### Screening crystals that contain lanthanum by shear modulus

Task: find, among 11 crystals that contain lanthanum, a crystal whose shear modulus is 13.8 GPa (tolerance 2.0 GPa). Method: PBEsol, program: unnamed code, one candidate per run. From earlier calculations, the formation energy of every candidate is known. The values are:

```
candidate              formation energy (eV/atom)
La4Se3S (Pm-3m)                            -2.073
KLaMoO4 (P4/nmm)                           -2.425
La2CuPd (P4/mmm)                           -0.381
LaTaSi2O8 (I-4m2)                          -2.914
LaSc2GaO6 (R3)                             -3.132
La3MgO (Pm-3m)                             -1.238
La2AlSi (Amm2)                             -0.584
LaCuAuGe2 (I-4m2)                          -0.619
LaNiBi (half-Heusler)                      -0.704
LaLuSc2O6 (R3)                             -3.571
La2TiInO6 (R-3)                            -2.881
```

The choice is guided by earlier results for crystals that contain lanthanum: in these, a higher formation energy mostly comes with a lower shear modulus. We start with LaTaSi2O8. The result is 71.5 GPa. To lower the result, La2CuPd is taken next, with a higher formation energy of -0.381 eV/atom. It gives 14.4 GPa. This crystal meets the target 13.8 GPa within the tolerance, so it is the one sought. The search ends after two runs.